To identify a crystal with an elastic constant C33 of 60.90 GPa (tolerance 10.00 GPa) among 11 crystals that contain barium, candidates were calculated sequentially with PBEsol in the unnamed plane-wave code.

Values of mean nearest-neighbour distance for each candidate, from earlier calculations, are listed below.

```
candidate,structure,mean nearest-neighbour distance (Å)
BaAlBO3F2,P-62c,1.73
Ba3Ga2O6,I4/mmm,2.15
Ba3AlO5,I4/mcm,2.18
BaCd2P2,P-3m1,2.75
BaAlGa,P-6m2,2.91
BaHgSe2,R-3m,2.63
BaNaTi2O6,P4/mmm,2.12
Ba2ZrHfO6,P4/mmm,2.25
Ba2SrF6,P-3m1,2.56
Ba3GaO5,I4/mcm,2.22
BaI2,P-62m,3.50
```

Earlier results show that elastic constants C33 of crystals that contain barium mostly fall as their mean nearest-neighbour distances rise. The choice of candidates follows this.

BaAlBO3F2 is calculated first and gives 95.40 GPa. Above target. Next is BaNaTi2O6, with a larger mean nearest-neighbour distance (2.12 Å). Result: 320.53 GPa. With BaNaTi2O6 the deviation increased, against the expected trend. The mean nearest-neighbour distance alone does not account for the result, so further runs follow. Since the value is above the target, BaI2 is chosen next for its larger mean nearest-neighbour distance of 3.50 Å. It yields 32.52 GPa. Since the value is below the target, BaAlGa is chosen next for its smaller mean nearest-neighbour distance of 2.91 Å. It yields 64.12 GPa. The target is reached with BaAlGa (64.12 GPa), after four runs.